# Locating a chosen Young's modulus among crystals of space group P6_3/mmc

Which of 9 crystals of space group P6_3/mmc reaches a Young's modulus of 56 GPa, within 4 GPa? We answer by computing candidates in turn with PET-OMAD-S in UPET.

Previous calculations provide the volume per atom for all candidates. The table below collects them.

<table>
<tr><th>candidate</th><th>volume per atom (Å³)</th></tr>
<tr><td>GaInS3</td><td>20.94</td></tr>
<tr><td>LiO</td><td>7.98</td></tr>
<tr><td>BaMg2</td><td>32.44</td></tr>
<tr><td>Mg2CdPt</td><td>19.16</td></tr>
<tr><td>AlInSe3</td><td>24.01</td></tr>
<tr><td>AlW2N</td><td>12.63</td></tr>
<tr><td>KHgAs</td><td>29.39</td></tr>
<tr><td>Rb3As</td><td>41.79</td></tr>
<tr><td>KNbS2</td><td>19.52</td></tr>
</table>

Earlier results for crystals of space group P6_3/mmc show that a larger volume per atom mostly goes with a lower Young's modulus. This trend guides the choice of candidates.

We compute KNbS2 first and obtain 102 GPa. This exceeds the target. The next candidate has a larger volume per atom. We choose AlInSe3, with 24.01 Å³, which yields 57 GPa. This crystal is therefore the one sought, and the search ends.